Calculations with HSE06@PBE in GPAW determine the pressure at which the minimum direct gap of SiGePb2C4 (P3m1) comes to 1.6 eV, within 0.1 eV. Geometries were taken from a prior relaxation with PBE. The available settings are limited to 0, 5, 10 and 15 GPa.

The run at 0 GPa comes first and gives 1.0 eV. Run one, at the end of the available range, fell short of the target. This left settings on a single side only. The next choice was 5 GPa, with a result of 1.3 eV. A linear estimate from the last two results puts the target near 10.0 GPa. The closest setting is 10 GPa, which gives 1.4 eV. Still short of the target after a step in the right direction, the search moves on to 15 GPa: 1.6 eV. This lies within the tolerance of the target, so the search ends.